Selection of crystals that contain aluminium by formation energy

The search seeks, among 13 crystals that contain aluminium, one with a formation energy of -1.7468 eV/atom to within 0.0700 eV/atom, calculating each candidate in turn with PBE in Quantum ESPRESSO.

The table lists the mean nearest-neighbour distance of each candidate as obtained in earlier calculations.

| candidate | mean nearest-neighbour distance (Å) |
|---|---|
| AlGaIn2O4 (P-3m1) | 2.0614 |
| YAlGaN3 (Cc) | 1.9735 |
| AlCo2Ag (P-6m2) | 2.5384 |
| Al3RhRu2 (P-3m1) | 2.5953 |
| Sc2AlGaN4 (C2/m) | 2.1400 |
| MgTiAl2N4 (P-6m2) | 1.9452 |
| Y2TiAlO6 (Fm-3m) | 2.0324 |
| AlCoNiCu (F-43m) | 2.4782 |
| GaAlSb2 (Pmn2_1) | 2.6882 |
| AlGaPN (Pmm2) | 2.0848 |
| TiAlC2 (R-3m) | 2.1535 |
| AlGa2As3 (P3m1) | 2.4848 |
| Al2CuAg (Imm2) | 2.6561 |

The choice is guided by earlier results for crystals that contain aluminium, in which the formation energy is mostly higher where the mean nearest-neighbour distance is larger.

The first calculation, of Y2TiAlO6, yields -3.0277 eV/atom.

Too low, so the search turns to a larger mean nearest-neighbour distance, choosing AlCoNiCu (2.4782 Å), which gives -0.1557 eV/atom.

From the last two results, a linear estimate gives a mean nearest-neighbour distance of about 2.2312 Å. The closest candidate left is TiAlC2 (2.1535 Å), which gives -0.1227 eV/atom.

With TiAlC2 the result moved away from the target, so mean nearest-neighbour distance is an imperfect guide. To lower the result, AlGaIn2O4, with a smaller mean nearest-neighbour distance of 2.0614 Å, is calculated next: -1.7418 eV/atom.

This crystal meets the criterion, and the search concludes after four runs.